Which of 13 crystals of three elements reaches a mean nearest-neighbour distance of 1.9235 Å, within 0.0700 Å? Candidates are calculated one after another with PBE in CP2K 2026.2.

The table gives the known mean atomic mass of every candidate.

| candidate | structure | mean atomic mass (u) |
|---|---|---|
| MoSiGe | Cm | 66 |
| SiGeO4 | P2_1 | 27 |
| Cu3AsP | Cmme | 59 |
| Mn3RuS8 | R-3 | 44 |
| Ba6MgSc | P-6m2 | 112 |
| In6As5P | P3m1 | 91 |
| Ta2WMo2 | I4mm | 148 |
| YRu2Si2 | I4/mmm | 69 |
| Cs2BrCl | P4mm | 95 |
| BaSiO3 | Amm2 | 43 |
| TaVN2 | Pmm2 | 65 |
| TaSiGe | Fdd2 | 94 |
| In3AsP2 | C222 | 80 |

Earlier results for crystals of three elements show that those with a higher mean atomic mass mostly have a larger mean nearest-neighbour distance. This guides the choice of the next candidate. Mn3RuS8 is calculated first and gives 2.2891 Å. The value is too high. SiGeO4, whose mean atomic mass is lower at 27 u, gives 1.6765 Å. A straight-line estimate gives a mean atomic mass of about 34 u. Of the remaining candidates, BaSiO3 at 43 u is nearest. Result: 1.8778 Å. The result lies within the tolerance, so the search stops at this crystal.